Goal: among 10 crystals that contain aluminium, one with a minimum direct gap of 3.15 eV, within 0.09 eV. I run PBEsol in VASP on the candidates one after the other.

Known beforehand for all candidates: the mean atomic mass, as follows.

```
candidate     structure  mean atomic mass (u)
Y4AlGaIn4N10         Pm                 52.58
Al2InAsP2            Cm                 50.94
Al5In2Sb7         I-4m2                 86.92
Al4Ga3InN8           Cm                 34.00
TaNbAl2O8            C2                 37.98
AlGa4As5            R3m                 68.05
YAlIn2N4            I-4                 50.19
YAlAs2             P3m1                 66.43
Al4InN5            Immm                 29.28
Al2InBP4             Cm                 37.94
```

From what I have seen before for crystals that contain aluminium, the minimum direct gap tends to fall as the mean atomic mass rises. I pick candidates on that basis. For YAlIn2N4, the first candidate, the result is 1.59 eV. Too low. I moved to Al4InN5, whose mean atomic mass is lower (29.28 u), and got 3.19 eV. Close enough to 3.15 eV. This is the one.